Among 10 germanium-doped crystals, we look for one with a maximum gap near the Fermi level of 0.974 eV, within 0.050 eV, calculating each candidate separately with r2SCAN in VASP 6.6.1.

The table lists the distance to the site's neighbours of each candidate, taken from earlier calculations.

| candidate | crystal structure | defect | mean distance to neighbours (Å) |
|---|---|---|---|
| P | – | Ge-doped, sheet, cell of 32 atoms | 2.321 |
| LiGa2CuSe4 | I-4 | Ge-doped, cell of 32 atoms | 2.546 |
| Na3BiSe4 | I-43m | Ge-doped, cell of 32 atoms | 2.370 |
| B3As2P | Imm2 | Ge-doped, cell of 30 atoms | 2.075 |
| Al5As3P2 | I-4m2 | Ge-doped, cell of 30 atoms | 2.510 |
| GaTlTe2 | I4/mcm | Ge-doped, cell of 32 atoms | 2.724 |
| GaAlAs2 | R3m | Ge-doped, cell of 28 atoms | 2.505 |
| Al3B5N8 | Cm | Ge-doped, cell of 32 atoms | 1.884 |
| Hf3N4 | I-43d | Ge-doped, cell of 28 atoms | 2.549 |
| Na3BiO4 | P2/c | Ge-doped, cell of 32 atoms | 1.935 |

Among germanium-doped crystals, a larger distance to the site's neighbours mostly goes with a smaller maximum gap near the Fermi level, according to earlier results. The search uses this to choose the next candidate. For Ge-doped Na3BiO4, the first candidate, the calculated maximum gap near the Fermi level is 2.120 eV. Too high. A larger distance to the site's neighbours should help, so Ge-doped GaAlAs2 (2.505 Å) comes next and yields 0.977 eV. The search is complete. The 0.977 eV found for Ge-doped GaAlAs2 lies within the tolerance.